Runs in VASP 6.6.1 with PBE are used to find the biaxial strain in the (001) plane at which the density of Y3ScCu4 (Im-3m) comes to 5.63 g/cm³, to within 0.02 g/cm³. Calculations are limited to -3, -1.5, 0, +1.5 and +3 %.

Starting at 0 %, the value comes out at 5.82 g/cm³.

+3 % is tried next because the value so far is too high and stretching a crystal usually lowers its density. The result is 5.63 g/cm³.

That meets the target of 5.63 g/cm³ within the tolerance, so no further runs are needed.